### Among crystals that contain cobalt: finding a crystal with a given density

Among 10 crystals that contain cobalt, we looked for one with a density of 6.984 g/cm³, within 0.200 g/cm³. The density was calculated with PBE in the unnamed code, candidate by candidate.

For each candidate, the mean atomic mass was known in advance. The table gives it.

```
candidate	structure	mean atomic mass (u)
CoO	WC type	37
CoRu2	P6_3/mmc	87
Co2Si3	P-3m1	40
Co4F	Pm-3m	51
CoGe	C2/m	66
Al4Co	Pm-3m	33
CoO	CsCl type	37
CoRu3	Cu3Au type	91
Co5Ge7	I4mm	67
Co3NiGe4	R3	66
```

For crystals that contain cobalt, earlier data linked mean atomic mass and density. A higher mean atomic mass mostly came with a higher density. That guided which candidate we tried.

The first candidate was Co2Si3. Its density came out as 5.622 g/cm³. That was too low. So a crystal with a higher mean atomic mass came next: Co4F, with 51 u. It gave 6.934 g/cm³. That result lay within the tolerance. This was the crystal looked for, found after two runs.